# Notes on strain along [001] under uniaxial stress and the target volume per atom of SiO2 (C222_1)

Target: a volume per atom of 15.21 Å³ for SiO2 (C222_1), within 0.03 Å³. To get there, the strain along [001] under uniaxial stress is changed and each run is calculated in LAMMPS with BKS. We can set up runs at 0, +1, +2 and +3 % and at no other setting.

Beginning with 0 %, the value comes out at 14.80 Å³. Current value too low. As stretching a crystal usually gives it more volume, +2 % is the setting to try now. It gives 15.22 Å³. That is within the tolerance of the target, so the search stops here. An interpolated estimate for exactly 15.21 Å³ is about +1.95 %.